### Which of the films that contain chlorine reaches the wanted ionisation energy

Among 8 films that contain chlorine, one with an ionisation energy of 6.9 eV (tolerance 0.1 eV) is wanted. Candidates are calculated singly with LDA in CP2K. Structures come from an earlier relaxation with r2SCAN.

Previous calculations provide the band gap of every candidate, as listed below.

| candidate | crystal structure | film | band gap (eV) |
|---|---|---|---|
| Rb2CuBr2Cl2(001) | Cmce | 10.7 Å | 0.5 |
| CsCrCl3(100) | C2/m | 12.4 Å | 0.2 |
| Cs2SnCl6(111) | Fm-3m | 6.0 Å | 2.8 |
| CsAgCl2(001) | Cmcm | 11.1 Å | 2.4 |
| Mg2PCl(11-20) | P-6m2 | 11.2 Å | 1.1 |
| Si2Ge2Cl(0001) | – | 13 Å, H-capped, Cl at the surface | 0.5 |
| Na3BrCl2(110) | I4/mmm | 11.4 Å | 4.5 |
| CdHClO(11-20) | P6_3mc | 9.1 Å | 2.7 |

In earlier results for films that contain chlorine, the ionisation energy is mostly higher where the band gap is larger. The search relies on this within these crystals. For Rb2CuBr2Cl2(001), the first candidate, the calculated ionisation energy is 6.2 eV. Since the value is too low, we choose Mg2PCl(11-20), whose band gap is larger at 1.1 eV. The result is 5.2 eV. Contrary to the rule of thumb, Mg2PCl(11-20) moved the result away from the target. The band gap alone does not decide. Since the value is too low, we choose Cs2SnCl6(111), whose band gap is larger at 2.8 eV. The result is 6.9 eV. The search therefore ends here, with this crystal as the one sought.